Search over thickness of a film with (001) faces for a target band gap in ZnSb2O6 (P4_2/mnm)

The target is a band gap of 0.660 eV for ZnSb2O6 (P4_2/mnm), within 0.020 eV. To find the thickness of a film with (001) faces that gives it, runs with PBE+D3(BJ) in SIESTA were made. With PBEsol, the crystal structures had been relaxed prior to the calculations reported here. At present, runs can be set up at 4.7, 9.3, 14 and 18.7 Å only.

A first run at 18.7 Å results in 0.625 eV. A value that is too low, from a first run at an extreme setting, leaves settings on one side only. Next in line was 14 Å, which gave 0.674 eV. This lies within the tolerance, and the search ends here.